Control of volume per atom in Mg2GaAgTe4 (I-42m) by strain along [001] under uniaxial stress

Using SIESTA at the AM05 level, we search for the strain along [001] under uniaxial stress at which Mg2GaAgTe4 (I-42m) attains a volume per atom of 32.275 Å³, to within 0.020 Å³. The settings considered here are limited to 0, +1.5, +3 and +4.5 %.

The first calculation, at +3 %, gives 32.375 Å³. The present value is too high. Because stretching a crystal usually gives it more volume, the appropriate next setting is 0 %, and this yields 32.187 Å³. The last two runs, joined by a straight line, indicate a setting of about +1.4 %. The nearest available choice is +1.5 %, returning 32.283 Å³. The result agrees with 32.275 Å³ to within the tolerance, so the search ends here, after three runs in total.

For reference, the complete set of runs is given below in order of execution.

```
strain (%)  volume per atom (Å³)
3                         32.375
0                         32.187
1.5                       32.283
```